### Screening crystals that contain germanium for a target band gap

Which of 8 crystals that contain germanium has a band gap of 1.647 eV, within 0.100 eV? The band gap is calculated for one candidate at a time with MS2 in GPAW. Before these calculations, all structures had been relaxed with PBE. For each candidate, the table gives the known mean atomic mass.

| candidate | structure | mean atomic mass (u) |
|---|---|---|
| SiGeO4 | Cmmm | 27 |
| TiNiGe | Pnma | 60 |
| GeO2 | fluorite | 35 |
| TiGe2SnO6 | R3m | 41 |
| MnNi2Ge | Heusler | 61 |
| ZrSi5Ge6 | P3m1 | 56 |
| ZrTaGe2 | Pmmm | 104 |
| Cs2GeF6 | Fm-3m | 50 |

In earlier results for crystals that contain germanium, those with a higher mean atomic mass were mostly the ones with a smaller band gap. This is used to pick the next candidate.

The search begins with MnNi2Ge, which gives 0.000 eV. Too low. Moving to a lower mean atomic mass, the next choice is TiGe2SnO6 (41 u), which yields 1.688 eV. The target of 1.647 eV is met within the tolerance by this crystal, and no further candidates are needed.